Calculations with PBE, performed in VASP, are used to locate the biaxial strain in the (001) plane at which MnCd2Cu (P4/mmm) has a mean nearest-neighbour distance of 2.800 Å, within 0.001 Å. Within this study, a crystal can be computed at -2.4, -1.2, 0, +1.2 and +2.4 % only.

At +1.2 %, the starting point, the calculation returns 2.802 Å. Too high, then, though one run cannot tell which way to adjust. A second run at −1.2 % produces 2.811 Å. The step took the value further from the target, so +2.4 %, on the opposite side, is tried next. It returns 2.800 Å. The result falls within the tolerance, which concludes the search.

The table below lists every run described above, in the order in which the runs were carried out.

\begin{tabular}{lr}
\hline
strain (\%) & mean nearest-neighbour distance (Å) \\
\hline
1.2 & 2.802 \\
-1.2 & 2.811 \\
2.4 & 2.800 \\
\hline
\end{tabular}